Which thickness of a film with (110) faces gives MgNiBi (half-Heusler) a density of states near the Fermi level of 0.702 states/eV per atom, within 0.008 states/eV per atom, is the question here, and calculations with PBE in SIESTA 5.4.2 settle it. We restrict the runs to 4.4, 6.7, 8.9 and 11.1 Å, and no intermediate settings are computed.

Starting at 4.4 Å, we find 0.813 states/eV per atom.

With the first run at the edge of the range and its value too high, every remaining candidate lies on one side. The search turns to 8.9 Å and obtains 0.698 states/eV per atom.

This is within the tolerance of the target value, so the search ends.